The density of MgPb2TeSe2 (Imm2) depends on the biaxial strain in the (010) plane. Target: 7.323 g/cm³, tolerance 0.020 g/cm³. Each run is a PBEsol calculation in VASP. The run grid is fixed at -1.5, -0.75, 0, +0.75 and +1.5 %. Points between these settings cannot be run.

At 0 %, the first calculation gives 7.233 g/cm³. Current result: too low. From physics, stretching a crystal usually lowers its density. So the search moves to -1.5 %. Result: 7.429 g/cm³. The last two points, joined by a straight line, hit the target near -0.69 %. Next run: -0.75 %. Result: 7.330 g/cm³. This is within the tolerance. The search ends after three runs.